### The biaxial strain in the (001) plane at which SnPbTeSe (P4/mmm) reaches a desired density

This search asks which biaxial strain in the (001) plane gives SnPbTeSe (P4/mmm) a density of 6.81 g/cm³, to within 0.02 g/cm³. Each step is a PBE calculation in Quantum ESPRESSO. Each candidate setting must come from this list: 0, +1.2, +2.4 and +3.6 %.

Starting at 0 %, we get 6.97 g/cm³.

The value so far is too high. Since stretching a crystal usually lowers its density, the next run moves to +2.4 %, which gives 6.67 g/cm³.

A linear estimate from the last two results points to about +1.3 %. We run the closest setting, +1.2 %, and get 6.81 g/cm³.

That is within the tolerance, so the search stops here.